**The density of states near the Fermi level across crystals of space group P4/mbm and the search for a target value**

Among 9 crystals of space group P4/mbm, we look for a density of states near the Fermi level of 0.73 states/eV per atom, allowing a tolerance of 0.02 states/eV per atom. The density of states near the Fermi level is computed with PBEsol in VASP 6.6.1, one candidate at a time. Earlier calculations provide the mean nearest-neighbour distance for every candidate. These values are collected below.

```
candidate  mean nearest-neighbour distance (Å)
Ta3B2                                     2.23
Zr2TiSi2                                  2.58
Nb3B2                                     2.22
SrRuO3                                    2.09
Hf3Ge2                                    2.69
La2CdRh2                                  2.88
V3B2                                      2.08
Nb2MnB2                                   2.15
NaAsTe2                                   2.92
```

The choice of the next candidate follows a tendency seen in earlier results for crystals of space group P4/mbm, where a larger mean nearest-neighbour distance mostly goes with a higher density of states near the Fermi level.

For Hf3Ge2, the first candidate, the density of states near the Fermi level comes out as 0.69 states/eV per atom.

The value falls short of the target, so we turn to a larger mean nearest-neighbour distance and calculate La2CdRh2 (2.88 Å), which yields 0.72 states/eV per atom.

With 0.72 states/eV per atom, La2CdRh2 meets the target, so two runs were needed in total.